We look for a crystal with an electron affinity of 1.663 eV, allowing 0.100 eV. There are 8 candidates, all films that contain silver. The calculations use PBE+D3(BJ) in VASP 6.6.1, one candidate at a time. Before these calculations, the structures were relaxed with PBEsol. Earlier calculations provide the band gap. The table shows it for each candidate.

```
candidate       crystal structure                     film  band gap (eV)
KAgSiO3(001)                 C2/c                   10.0 Å          2.173
LaAgO2(11-20)                R-3m                    7.6 Å          2.527
Na3Ag2Cl5(010)               Immm                   11.0 Å          2.160
Na3Ag2I5(110)                   –  11 Å, Ag at the surface          1.810
AgBiO2(010)                  C2/m                    8.8 Å          1.238
InAgSe2(100)               P4/nmm                    7.9 Å          0.159
AgAsPI(110)                  Pmm2                    5.5 Å          0.369
Ag2O(111)                   Pn-3m                   10.9 Å          0.412
```

For films that contain silver, those with a larger band gap mostly have a smaller electron affinity. This guides the choice.

The first candidate is InAgSe2(100). Its electron affinity comes out as 4.481 eV.

The value is too high. A larger band gap should help, so we try KAgSiO3(001) (2.173 eV). It gives 1.729 eV.

The result meets 1.663 eV. This is the crystal we sought, found after two runs.